Matching a target electronic permittivity within a set of crystals that contain nitrogen

A search is made among 10 crystals that contain nitrogen for an electronic permittivity of 8.034, within 0.200. One candidate at a time is calculated, with PBE+D3(BJ) in Quantum ESPRESSO. The candidates and their minimum direct gap, taken from earlier calculations:

```
candidate	minimum direct gap (eV)
SiGeN2 (R3m)	2.19
AlBPN (R3m)	1.72
LiAsNF (R3m)	2.41
AlB2PN2 (Cm)	1.93
LiH2N (P4_2/ncm)	3.53
LiH2N (I-4)	3.79
HgH4C4N2Cl2 (C2/m)	2.37
LiH2N (Pccn)	3.28
SiPbN2 (R3m)	1.55
AlN (zinc blende)	4.12
```

Previous results for crystals that contain nitrogen indicate that a larger minimum direct gap mostly comes with a lower electronic permittivity. Candidates were chosen with this in mind.

For HgH4C4N2Cl2, taken first, the electronic permittivity is 3.588.

The value lies below the target. A smaller minimum direct gap is therefore sought, and SiPbN2, at 1.55 eV, gives 7.899.

SiPbN2 meets the target of 8.034 with 7.899, after two runs.